Task: among 8 crystals of space group P-3m1 that contain oxygen, identify one whose longitudinal speed of sound is 4.9 km/s to within 0.1 km/s. The longitudinal speed of sound is obtained with r2SCAN calculations in VASP 6.6.1, one crystal at a time.

The mean atomic mass, already known for each candidate, is listed below.

| candidate | mean atomic mass (u) |
|---|---|
| Bi2O3 | 93 |
| La2O3 | 65 |
| GaInCu2O4 | 47 |
| YBiO3 | 69 |
| ScGaCu2O4 | 38 |
| AlGaCu2O4 | 36 |
| SrCaO2 | 40 |
| Y2O3 | 45 |

In earlier results for crystals of space group P-3m1 that contain oxygen, the mean atomic mass and longitudinal speed of sound mostly move in opposite directions, a higher mean atomic mass going with a lower longitudinal speed of sound. This shapes the choice. Starting with La2O3, the calculated longitudinal speed of sound is 5.2 km/s. The value is too high. Moving to a higher mean atomic mass, YBiO3 (69 u) gives 4.9 km/s. This crystal therefore meets the requirement, which ends the search.